I wanted one of 10 crystals that contain silicon with a static permittivity of 11.3, within 0.4. The candidates were calculated one by one with PBEsol in VASP. From earlier calculations we already know the minimum direct gap of every candidate:

| candidate | structure | minimum direct gap (eV) |
|---|---|---|
| Mg4SiSnO8 | P3m1 | 2.93 |
| BaNa2SiSe4 | I-42m | 2.17 |
| Ge2SiN4 | I-42d | 2.68 |
| Si3N4 | I-43d | 4.13 |
| HfSi2GeO8 | Pmmm | 1.75 |
| SiCO4 | C222_1 | 6.44 |
| Si2SnO6 | C2/c | 3.29 |
| SiO2 | I4_1/amd | 6.74 |
| Si3Ge2SnN8 | C2 | 2.46 |
| ZrHfSiGeO8 | I-4 | 4.46 |

The earlier results for crystals that contain silicon point to a trend: a larger minimum direct gap mostly goes along with a lower static permittivity. That's what guides the choice here. The first calculation is for Si3N4. It gives 9.5. That's too low, so next is a crystal with a smaller minimum direct gap: Si2SnO6, at 3.29 eV. It gives 7.1. Si2SnO6 went in the opposite direction to what the minimum direct gap suggested, so the minimum direct gap is only a rough guide. Since the result is below the target, I picked a crystal with a smaller minimum direct gap, Si3Ge2SnN8 with 2.46 eV, and got 11.8. A straight line through the last two results puts the target at a minimum direct gap of about 2.55 eV. Of the candidates left, Ge2SiN4 is closest (2.68 eV), and it gives 11.1. This one meets the target of 11.3, so the search ends here after four runs.